Target for this search: a volume per atom of 10.28 Å³ for Co (hcp), within 0.01 Å³, set by choosing the strain along [1-100] under uniaxial stress. The runs are done with PBEsol in the unnamed code. At present, the calculations can be carried out at -2.4, -1.6, -0.8 and 0 % only.

A first run at 0 % comes out at 10.36 Å³. The value so far is too high. Because stretching a crystal usually gives it more volume, the next run uses -1.6 %, which gives 10.29 Å³. This lies within the tolerance, so the search ends here.